### A target band gap among crystals of two elements

Target: a band gap of 1.6 eV, within 0.2 eV, among 13 crystals of two elements. Candidates are computed in turn with LAK in VASP. Before these calculations, the crystal structures had been relaxed with r2SCAN+D3(BJ). Known mean atomic mass of the candidates:

| candidate | structure | mean atomic mass (u) |
|---|---|---|
| ScCl3 | R-3 | 38 |
| MoTe2 | P2_1/m | 117 |
| TiSe2 | CdI2 type | 69 |
| PtS2 | CdI2 type | 86 |
| ZrSe2 | P2_1/c | 83 |
| InTe | R3m | 121 |
| GaSe | P6_3/mmc | 74 |
| H2O | Cmc2_1 | 6 |
| BiSe | P-3m1 | 144 |
| SiP | Cmc2_1 | 30 |
| ZrSe2 | fluorite | 83 |
| TiS2 | CdI2 type | 37 |
| P4S5 | P2_1/m | 32 |

Among crystals of two elements, those whose mean atomic mass is higher have mostly shown a smaller band gap in earlier results. The search uses this as a guide. Starting with InTe, the calculated band gap is 0.9 eV. Since the result falls short of the target, the next candidate is chosen with a lower mean atomic mass. This is MoTe2, with a mean atomic mass of 117 u, and its calculation yields 0.0 eV. Against the rule of thumb, MoTe2 lands further from the target. The mean atomic mass alone does not decide the result, and the search continues. To go up, the next choice is ZrSe2 (P2_1/c), whose mean atomic mass of 83 u is lower. It gives 0.8 eV. The linear estimate from the last two results is a mean atomic mass of about 49 u. The closest remaining candidate is ScCl3, at 38 u: 4.3 eV. Linear estimate: a mean atomic mass of about 73 u. Nearest remaining candidate GaSe (74 u), result 1.7 eV. That matches the target of 1.6 eV, so this is the crystal sought, found after five runs.